Which biaxial strain in the (001) plane gives SrNb2O6 (P4/mmm) a density of 4.840 g/cm³, to within 0.008 g/cm³? Calculations with PBEsol in VASP are used to find out. Consider only 0, +0.75, +1.5 and +2.25 %, since runs at any other setting are not possible here.

At 0 %, the calculation yields 5.009 g/cm³.
The value so far is too high. Since stretching a crystal usually lowers its density, the next setting is +0.75 %. It gives 4.954 g/cm³.
A linear estimate based on the last two runs gives about +2.30 %. At +2.25 %, the nearest available setting, the result is 4.843 g/cm³.
The tolerance is satisfied, and the search is complete.